Search among crystals of three elements for a wanted band gap

Which of 14 crystals of three elements has a band gap of 0.990 eV, within 0.100 eV? To answer this, the band gap was calculated for one candidate at a time with PBE+D3 in VASP 6.6.1. The geometries used here come from an earlier relaxation with PBE.

The mean atomic mass is already known for every candidate and is listed below.

| candidate | structure | mean atomic mass (u) |
|---|---|---|
| Si2PbC3 | Imm2 | 50 |
| Na4AgCl5 | Immm | 38 |
| NaLiSe | half-Heusler | 36 |
| Cd5Se2S3 | Cm | 82 |
| AlGa2As3 | P3m1 | 65 |
| AlInO3 | R3c | 38 |
| GaAlN2 | P3m1 | 31 |
| PbGeO3 | R32 | 66 |
| MgZn3O4 | Cm | 36 |
| Si2GeN4 | P2_1/m | 26 |
| Al2GaN3 | Cm | 28 |
| SiGeSn2 | C2/m | 85 |
| RbSnI3 | cubic perovskite | 117 |
| Si5GeC2 | Pmm2 | 30 |

The choice of candidates was guided by earlier results for crystals of three elements, in which those with a higher mean atomic mass mostly show a smaller band gap. To begin, Al2GaN3 is taken, giving a band gap of 3.192 eV. Too high. A crystal with a higher mean atomic mass is chosen, Cd5Se2S3 (82 u), and gives 0.736 eV. Since the value falls short, a candidate with a lower mean atomic mass comes next. That is PbGeO3 (66 u), which gives 0.989 eV. Because this result lies within the tolerance, this crystal is the one sought, identified after three runs.